A search among crystals of four elements for a given formation energy

Which of 10 crystals of four elements has a formation energy of -1.94 eV/atom, within 0.09 eV/atom? To find out, we calculate the formation energy for one candidate after another with SevenNet-0 in SevenNet 0.13.0. For each candidate, the mean nearest-neighbour distance is known from earlier work, and the table below summarises it.

| candidate | structure | mean nearest-neighbour distance (Å) |
|---|---|---|
| NbCr2CN2 | P3m1 | 2.091 |
| Cs2PO3F | Pnma | 2.012 |
| La2ScAlO6 | C2/m | 2.041 |
| ZrNb2Mn8Al | P3m1 | 2.505 |
| Nb2V2WMo | C2/m | 2.684 |
| TiNb2Co8Mo | P3m1 | 2.471 |
| TiSnPb2O6 | Pmm2 | 2.071 |
| CaZrAl2Se6 | I-42m | 2.603 |
| Cd4TeSeS2 | Cm | 2.634 |
| Fe2CoNiB2 | Cm | 2.045 |

Earlier results for crystals of four elements show that those with a larger mean nearest-neighbour distance mostly have a higher formation energy, and this guides which candidate to try next.

1. For Cs2PO3F, the first candidate, the calculation yields -2.43 eV/atom.
2. Because the result is too low, we choose NbCr2CN2 next, whose mean nearest-neighbour distance of 2.091 Å is larger. Its value is -0.33 eV/atom.
3. Drawing a straight line through the two latest results suggests a mean nearest-neighbour distance of roughly 2.030 Å. The closest remaining crystal is La2ScAlO6, at 2.041 Å, which yields -3.44 eV/atom.
4. Fitting a straight line through the two most recent results gives a mean nearest-neighbour distance of about 2.065 Å, and the nearest remaining candidate, TiSnPb2O6 at 2.071 Å, yields -1.88 eV/atom.

With this result the search is complete, as this crystal is the one we set out to find.